Which of the crystals of space group R-3m reaches a target mean nearest-neighbour distance

This brief searches 11 crystals of space group R-3m for one whose mean nearest-neighbour distance is 2.720 Å, to within 0.040 Å. Each candidate is calculated in turn with CHGNet 0.3.0+D3(BJ), using the chgnet package.

The table below lists the mean atomic mass of each candidate, which is already known.

| candidate | mean atomic mass (u) |
|---|---|
| MgZnO2 | 30 |
| Li4TaCo3O8 | 32 |
| Sr2NCl | 56 |
| K2BrCl | 48 |
| RbNaF2 | 37 |
| Sb2Te3 | 125 |
| CsNaF2 | 48 |
| Bi2S3 | 103 |
| MnBi2Te2Se2 | 127 |
| Ta2Mo2O11 | 49 |
| MnBi2Te4 | 140 |

For crystals of space group R-3m, earlier results suggest that the mean atomic mass and the mean nearest-neighbour distance tend to rise together. Candidates with a higher mean atomic mass are therefore expected to have a larger mean nearest-neighbour distance. The first candidate is Sb2Te3, and its mean nearest-neighbour distance comes out as 3.023 Å. To bring the value down, the search moves to a lower mean atomic mass. With 103 u, Bi2S3 is chosen, and it gives 2.767 Å. Since the value is too high, we turn to Sr2NCl, with a lower mean atomic mass of 56 u. The result is 2.726 Å. This crystal is the one that was looked for, and the search ends here.